Calculations with rev-vdW-DF2 (VASP) are used to find the pressure that brings the density of NbPb2BiO6 (Pmm2) to 7.969 g/cm³, within 0.040 g/cm³. Calculations are available only at the following settings: 0, 2, 4 and 6 GPa.

The first run, at 4 GPa, gives 8.482 g/cm³. The result so far is too high. Given that pressure raises the density, 0 GPa is chosen next and yields 7.941 g/cm³.

This agrees with the target within the tolerance. The search ends after two runs. An interpolated value of about 0.21 GPa corresponds to exactly 7.969 g/cm³.